Finding the pressure that gives Ba2TiNbO6 (P4/mmm) a chosen mean nearest-neighbour distance

Here we search for one setting. What pressure brings the mean nearest-neighbour distance of Ba2TiNbO6 (P4/mmm) to 2.129 Å? We accept any result within 0.002 Å. The runs use the unnamed code with PBEsol. Keep in mind that we cannot pick any setting we like. Runs exist for 0, 2.5, 5, 7.5 and 10 GPa and nothing else.

First try: 0 GPa. This gives 2.166 Å. So far the value is too high. Since pressure usually brings the atoms closer together, the search moves to 2.5 GPa. That run gives 2.155 Å. Draw a straight line through the last two runs. It reaches the target at about 8.4 GPa. The nearest available setting is 7.5 GPa. It gives 2.137 Å. A linear estimate from the last two runs puts the target near 9.7 GPa. We take the closest setting we have, 10 GPa. The result is 2.128 Å. That is within the tolerance, so the search ends.

For reference, the next table repeats each run from the text above, in the sequence in which the runs were carried out.

```
pressure (GPa)  mean nearest-neighbour distance (Å)
0                                             2.166
2.5                                           2.155
7.5                                           2.137
10                                            2.128
```